Which pressure brings the lattice parameter c of H9C14I (Pnma) to 4.6649 Å, within 0.0200 Å? Calculations with r2SCAN+D4+SOC, done in the unnamed plane-wave code, settle this. Runs are possible only at 0, 1.5, 3 and 6 GPa.

The first run, at 0 GPa, gives 4.8240 Å. The value is too high. We know that pressure usually shortens the lattice parameters. So we move to 1.5 GPa. The result is 4.6700 Å. This matches 4.6649 Å within the tolerance. The search stops after two runs.